Calculations with Stillinger-Weber in LAMMPS were used to find the pressure that brings the lattice parameter c of ZnHg6S7 (I-4m2) to 40.38 Å within 0.02 Å. The computed settings are restricted to 0, 0.5, 1 and 2 GPa.

A first run was made at 2 GPa. It gives 40.19 Å. It is known that pressure usually shortens the lattice parameters. As the value so far is too low, the next run used 0.5 GPa and yielded 40.46 Å. Drawing a straight line through the last two points places the target at about 0.94 GPa. The run at 1 GPa, the nearest available setting, gives 40.37 Å. This is within the tolerance, and the search ends after three runs.